Among 12 crystals of two elements, a crystal is sought with a minimum optical phonon frequency of 131 cm⁻¹, within a tolerance of 7 cm⁻¹. The minimum optical phonon frequency of each candidate is calculated in turn with PBEsol, using SIESTA 5.4.2. The candidates, together with their bulk moduli from earlier calculations, are listed below.

| candidate | structure | bulk modulus (GPa) |
|---|---|---|
| Sn4Pb | I-4m2 | 39 |
| FeNi3 | Cu3Au type | 254 |
| Au2S | Pn-3m | 81 |
| Si5Ge3 | P-43m | 81 |
| WAs2 | P6_3/mmc | 115 |
| AlSb | wurtzite | 54 |
| La2Hg | I4/mmm | 48 |
| ZrO2 | P4_2/nmc | 206 |
| CdO | wurtzite | 101 |
| SiO2 | rutile | 287 |
| ReW3 | Immm | 350 |
| TaCr | Cmmm | 232 |

For crystals of two elements, earlier results suggest that a higher bulk modulus usually accompanies a higher minimum optical phonon frequency, and the candidates are chosen with this in mind.

For TaCr, the first candidate, the calculation yields 214 cm⁻¹. The result lies above the target. A candidate with a lower bulk modulus is therefore selected, namely WAs2, at 115 GPa, and its calculation yields 45 cm⁻¹. A linear estimate from the last two results suggests a bulk modulus of roughly 175 GPa. Among the candidates left, ZrO2 (206 GPa) is nearest, and its calculation yields 127 cm⁻¹. This crystal is therefore the one sought, and the search ends.